Goal: a volume per atom of 16.84 Å³ for WMo3S8 (Pmm2), within 0.07 Å³, by choice of biaxial strain in the (010) plane. The runs are done with PET-OMat-S+D3(BJ) in UPET 0.3.1. The calculations can be set up for the following settings and no others: -2.4, -1.2, 0, +1.2 and +2.4 %.

The first run, at 0 %, gives 17.53 Å³. The value so far is too high. Since stretching a crystal usually gives it more volume, the next run uses −1.2 %. It gives 17.20 Å³. Fitting a straight line to the last two results puts the target near −2.5 %. The run at −2.4 %, the nearest setting, gives 16.87 Å³. The deviation from the target of 16.84 Å³ is within the tolerance, so no further runs are needed.

All runs from this section are collected in the following table in the order they were carried out.

| strain (%) | volume per atom (Å³) |
|---|---|
| 0 | 17.53 |
| −1.2 | 17.20 |
| −2.4 | 16.87 |